# Finding the biaxial strain in the (010) plane at which HfTi3Si3Ge (Pm) reaches a target in-plane stress

Here is how I found the biaxial strain in the (010) plane at which HfTi3Si3Ge (Pm) has an in-plane stress of -4.90 GPa, to within 0.40 GPa. All runs were done with PBEsol in GPAW. Bear in mind that the calculations can be set up at -1.6, -0.8, +0.8 and +1.6 % and at no other settings.

At +1.6 %, the first calculation came out at 4.07 GPa. The value so far was too high, and since more stretching needs more tensile stress, the next setting had to lie on the side that corrects this. I chose +0.8 %, which gave 2.12 GPa. A straight line through the last two runs reaches the target at about -2.08 %, and the nearest setting available is -1.6 %, which gave -4.78 GPa. Since this lies within the tolerance, the search was complete after three runs.